At what pressure does the band gap of PbTiO3 (P4mm) reach 2.91 eV, to within 0.02 eV? Calculations with HSE06 in VASP answer the question. Each structure had first been relaxed with PBEsol, a separate method from that used for the calculations themselves. Any answer has to come from a short list, since runs are available at 0, 5, 10 and 20 GPa and nowhere in between.

The opening run is made at 5 GPa and returns 2.76 eV. That is too low, and a single run does not show which way to go, so a second is made at 20 GPa. It gives 2.57 eV.

Since the result moved the wrong way, 0 GPa, on the opposite side, comes next, with 2.90 eV. This falls within the tolerance of the target, and the search ends after three runs.